The search covers 13 crystals of space group R3m and looks for a volume per atom of 25.76 Å³ ± 0.60 Å³. Each candidate gets its own vdW-DF-C09 calculation in SIESTA. For every candidate, the mean atomic mass is known in advance:

| candidate | mean atomic mass (u) |
|---|---|
| SnPbSb2 | 142.4 |
| In7As3P4 | 82.3 |
| In2AsN | 79.6 |
| InSb3S6 | 67.2 |
| SrZrO2 | 52.7 |
| NbTeS | 84.2 |
| LiSbSeO | 55.9 |
| AlGaIn2Sb4 | 101.7 |
| In8SbAs2P5 | 84.1 |
| InSbTe3 | 123.9 |
| Si3Ge4Sn3 | 73.1 |
| AlBSb2 | 70.3 |
| Ga2In2AsP3 | 67.1 |

For crystals of space group R3m, earlier results link a higher mean atomic mass to a larger volume per atom in most cases. The search uses this to pick candidates.

1. The first calculation treats AlGaIn2Sb4 and yields 32.39 Å³.
2. Since the value is too high, we choose Si3Ge4Sn3, whose mean atomic mass is lower at 73.1 u. Its result is 25.88 Å³.

The result matches the target of 25.76 Å³ within the tolerance. This is the crystal the search looks for.